Matching a required maximum zone-centre phonon frequency without LO shift of Nb2AsP (Imm2) through the biaxial strain in the (001) plane

The aim of this part was to find the biaxial strain in the (001) plane at which the maximum zone-centre phonon frequency without LO shift of Nb2AsP (Imm2) reached 355.3 cm⁻¹, within 0.8 cm⁻¹. To answer this, calculations were run with PET-OMAD-S in UPET 0.3.1. Because runs were possible at -1, 0, +1 and +2 % only, the search was restricted to this set of settings.

The search began at 0 %, with a result of 360.5 cm⁻¹.

The value was above the target. Since one run could not show the direction, a second run was made at +1 %, which gave 355.5 cm⁻¹.

Since this lay within the tolerance, no further runs were needed, and two runs had been made in total.